Choosing the strain along [001] under uniaxial stress at which CuAu (P4/mmm) attains a required volume per atom

We want the strain along [001] under uniaxial stress at which CuAu (P4/mmm) has a volume per atom of 14.183 Å³, within 0.006 Å³. To find it, runs are made with PBEsol in the unnamed plane-wave code. A run may be requested at -3, -1.5, 0, +1.5 and +3 %, but not at any other setting.

A first calculation at +1.5 % yields 14.237 Å³. As things stand the result is too high. We know that stretching a crystal usually gives it more volume, and this points towards 0 %. That setting gives 14.201 Å³. The direction was right, but the step fell short, so we continue to -1.5 %. The result is 14.184 Å³. That is close enough to the target to count, and the search ends here.